Find the strain along [0001] under uniaxial stress for which the band gap of TeO3 (R-3c) is 1.362 eV, to within 0.010 eV. The band gap comes from AM05 calculations in ABINIT 10.8.3. The geometries come from an earlier relaxation with r2SCAN, not from the method used for the values. The available settings are 0, +1, +2 and +3 %. There are no runs at any other setting.

At +2 %, the result is 1.288 eV.

That is too low, and one run does not tell us which way to go. So a second run at +1 %: it gives 1.358 eV.

That meets the target of 1.362 eV within the tolerance, which ends the search.